The search seeks, among 10 crystals of four elements, one with a maximum zone-centre phonon frequency without LO shift of 244 cm⁻¹ to within 20 cm⁻¹, calculating each candidate in turn with MACE-MPA-0+D3(BJ) in MACE. For each candidate, the bulk modulus from earlier calculations is as follows.

| candidate | structure | bulk modulus (GPa) |
|---|---|---|
| BiSbTeSe2 | R3m | 37.1 |
| Mg4SiGeO8 | F-43m | 164.3 |
| MgZnCd2Te4 | Cm | 41.5 |
| AlIn2AsP2 | P3m1 | 74.5 |
| Ca2ScNbO6 | Pmm2 | 105.9 |
| WMoTeSe3 | C2/m | 63.1 |
| BaCaZr2O6 | Fm-3m | 161.8 |
| In4TeSe2S | R3m | 22.8 |
| TiMnIrGe | F-43m | 211.7 |
| Lu2GaInO6 | P-3m1 | 151.2 |

The choice is guided by earlier results for crystals of four elements, in which the maximum zone-centre phonon frequency without LO shift is mostly higher where the bulk modulus is higher.

Starting with Ca2ScNbO6, the result is 786 cm⁻¹. To lower the result, In4TeSe2S, with a lower bulk modulus of 22.8 GPa, is calculated next: 251 cm⁻¹. This meets the target of 244 cm⁻¹ within the tolerance, so the crystal is the one looked for.